Target: a minimum direct gap of 2.7 eV, within 0.1 eV. Candidates: 9 crystals that contain cadmium. Each is calculated with TASK in GPAW, one at a time. The crystal structures were relaxed beforehand with r2SCAN. The table below gives the known mean atomic mass for each candidate.

```
candidate	structure	mean atomic mass (u)
BeCdSeS	Pmm2	58.1
CdTe	wurtzite	120.0
CdS	wurtzite	72.2
Cd2Pb2Te3Se	P3m1	137.6
Cd4Se3S	P-43m	89.8
Mg5CdO6	P4/mmm	27.5
CdCu2SiTe4	Ama2	97.2
HgCdTe2	Pmc2_1	142.1
CdSe	wurtzite	95.7
```

For crystals that contain cadmium, a higher mean atomic mass mostly goes with a smaller minimum direct gap. The choice of candidate follows this. First candidate: Mg5CdO6. Result: 4.7 eV. Too high. Next is CdSe, whose mean atomic mass is higher at 95.7 u. The result is 2.0 eV. The linear estimate for the mean atomic mass is about 78.0 u. CdS comes closest among the remaining candidates, at 72.2 u. Result: 2.7 eV. This is the crystal sought. The search ends after three runs.